Calculations with HSE06 in VASP were used to determine the biaxial strain in the (001) plane at which MgF2 (rutile) attains a minimum direct gap of 9.396 eV, within 0.020 eV. Each structure had been relaxed with PBEsol before the present calculations. Only the settings -3.6, -2.4, -1.2 and 0 % are accessible in the present set of runs.

We started at 0 %, which gives 9.343 eV. −2.4 % was tried next, because the first run, made at the end of the range of settings, gave a value that was too low and left candidates on one side only. It gave 9.515 eV. Linear estimation from the last two results places the target near −0.7 %, so we ran −1.2 %, which yields 9.431 eV. The search ended without a match. Although the target of 9.396 eV falls between the results for −1.2 % and 0 %, which are adjacent settings, both lie outside the tolerance. Of the two, −1.2 % comes closest (9.431 eV). A straight line between them reaches the target at roughly −0.7 %.